Question: at which strain along [001] under uniaxial stress does the minimum direct gap of LiInO2 (I4_1/amd) reach 2.75 eV, within 0.01 eV? Answered by calculations with LDA in VASP. Restriction: the setting is limited to -2, -1, 0, +1 and +2 %.

Run 1 (0 %): 2.77 eV. The value is too high. One run does not give the direction, so a second run follows at +2 %: 2.72 eV.

Estimate (straight line, last two runs): +0.8 %. Available setting closest to it: +1 %, with 2.75 eV. This is within the tolerance, and the search ends.

All runs described above are listed below in the order in which they were made.

| strain (%) | minimum direct gap (eV) |
|---|---|
| 0 | 2.77 |
| 2 | 2.72 |
| 1 | 2.75 |